### The volume per atom of Mn3FeNiPd3 (Imm2) as a function of strain along [100] under uniaxial stress

This brief looks for the strain along [100] under uniaxial stress at which Mn3FeNiPd3 (Imm2) has a volume per atom of 13.391 Å³, to within 0.010 Å³. The calculations use PBEsol and are run with the unnamed plane-wave code. For reference, the available settings are -3, -1.5, 0, +1.5 and +3 %, and no others.

At 0 %, the first calculation yields 13.458 Å³.

So far the result is too high, and stretching a crystal usually gives it more volume. The search therefore continues with -1.5 %, and the value becomes 13.388 Å³.

With this, the target of 13.391 Å³ is reached within the tolerance, and no further runs are needed.